**Worked example: a target volume per atom among crystals that contain zinc**

Exercise: which of 12 crystals that contain zinc has a volume per atom of 12.6 Å³, within 0.6 Å³? The volume per atom is calculated with SevenNet-0 in SevenNet, one candidate at a time.

For each candidate, the mean atomic mass is given:

```
candidate     structure  mean atomic mass (u)
ZnS           rock salt                  48.7
La2Zn17            R-3m                  73.1
YZn2           P6_3/mmc                  73.2
Mg2ZnCdO4          P3m1                  36.3
ZnAuP3             C2/m                  71.1
ZnCd4O5            R-3m                  59.5
Mg3Zn4CdO8           Pm                  35.9
ZnCdSeS            Pmm2                  72.2
Zn2CdCuO4            Pm                  46.3
ZnCd3TeSe3          R3m                  95.9
ZnCdSe2              Cm                  83.9
ZnSe        zinc blende                  72.2
```

Earlier results for crystals that contain zinc show mean atomic mass and volume per atom mostly rising together: a higher mean atomic mass, a larger volume per atom. The next candidate is chosen accordingly.

First, Mg2ZnCdO4. Its volume per atom comes out as 13.4 Å³. Since the value is too high, Mg3Zn4CdO8 follows, its mean atomic mass being lower at 35.9 u. It yields 12.8 Å³. Its value matches 12.6 Å³ within the tolerance, so this is the crystal looked for.